# Tuning the lattice parameter c of HfTiN2 (P4/mmm) by pressure

The target is a lattice parameter c of 4.352 Å for HfTiN2 (P4/mmm), with a tolerance of 0.002 Å. The setting varied is the pressure. Each run uses PBEsol in VASP. The set of possible settings was limited to 0, 2.5, 5, 7.5 and 10 GPa.

At 0 GPa, the calculation yields 4.366 Å. The result so far is too high. It is known that pressure usually shortens the lattice parameters. The next run therefore uses 2.5 GPa. It gives 4.353 Å. The search stops here. The setting 2.5 GPa yields 4.353 Å, meeting the target after two runs.